# Locating a crystal with a set maximum zone-centre phonon frequency without LO shift among crystals of three elements

Among 12 crystals of three elements, one with a maximum zone-centre phonon frequency without LO shift of 489.7 cm⁻¹ (tolerance 30.0 cm⁻¹) is sought. Candidates are calculated one by one using PBE in SIESTA 5.4.2. The volume per atom of each candidate is known from earlier calculations and is listed below.

```
candidate,structure,volume per atom (Å³)
TaNbN2,P-6,11.59
Sr2ZnN2,I4/mmm,19.38
Ca2LiGe,F-43m,24.53
Zr2SN2,P-3m1,14.75
GaAuSe2,R3m,27.07
ZnSiN2,P3m1,10.79
RbBF4,P4/mbm,12.33
Y2ZrO5,C2/c,14.51
NaInTe2,I4/mcm,31.95
ScIn3O6,R3,13.13
Ca3PbO,Pm-3m,23.20
Ga2AsP,R3m,22.65
```

In earlier results for crystals of three elements, volumes per atom and maximum zone-centre phonon frequencies without LO shift mostly moved in opposite directions: a larger volume per atom, a lower maximum zone-centre phonon frequency without LO shift. This trend guides the selection here.

Y2ZrO5 is calculated first and gives 679.4 cm⁻¹. The value exceeds the target. Next is Sr2ZnN2, which has a larger volume per atom (19.38 Å³). Result: 634.5 cm⁻¹. The result is too high. Ga2AsP, with a larger volume per atom (22.65 Å³), follows and gives 340.3 cm⁻¹. Search stopped. Judging by the results and the rule that guided the search, the volume per atom of the wanted crystal should lie between 19.38 Å³ and 22.65 Å³. None of the candidates left untried has a volume per atom in that range. The closest result came from Sr2ZnN2, at 634.5 cm⁻¹. In total, three runs were made.